The task: among 11 crystals of three elements, find a crystal with a density of 3.83 g/cm³, within 0.20 g/cm³. VASP with PBE calculates one candidate after another. Each candidate comes with a known mean atomic mass, as listed below:

```
candidate         mean atomic mass (u)
Ag2BiO2 (Immm)                   91.34
ZnBe4Se (P4mm)                   30.07
HoAuCl4 (P4/mmm)                 83.95
ZrTa2C2 (C2/m)                   95.43
Rb2PdO2 (I4/mmm)                 61.87
Zn2Si3N (P-3m1)                  38.17
Zr2PbH6 (Fm-3m)                  43.97
SnPb3Se4 (Pm-3m)                132.02
SrZrO2 (P4/nmm)                  52.71
Mg3ZrN (Pm-3m)                   35.63
Al2InN3 (Cmc2_1)                 35.13
```

Earlier results for crystals of three elements guide the search. In these crystals, the density is mostly higher when the mean atomic mass is higher.

A first calculation for SrZrO2 yields 4.49 g/cm³.

Too high, so we pick a crystal with a lower mean atomic mass, namely Zr2PbH6 at 43.97 u. It yields 5.38 g/cm³.

Here the rule of thumb fails: Zr2PbH6 moves away from the target, which shows that the mean atomic mass is only part of the picture. Since the value is too high, we choose ZnBe4Se, with a lower mean atomic mass of 30.07 u. The calculation gives 3.79 g/cm³.

With this result, the search has found the crystal it needs.